Tuning the lattice parameter c of Si2Ge3Sn (I-4m2) by share of Ge replaced by C

The aim was to find the share of Ge replaced by C at which Si2Ge3Sn (I-4m2) has a lattice parameter c of 17.600 Å, to within 0.020 Å, using SevenNet-0 calculations in SevenNet. The available runs are restricted to 0, 3.7, 6.67 and 16.67 %, and intermediate settings were not computed.

A first calculation at 6.67 % yields 17.513 Å. That falls short of the target. To learn which way to move, we ran a second calculation at 0 %, with a result of 17.702 Å. A straight line through the last two runs reaches the target at about 3.6 %. The nearest available setting is 3.7 %, which gives 17.598 Å. That is close enough to the target, 17.600 Å, and the search stops here after three runs.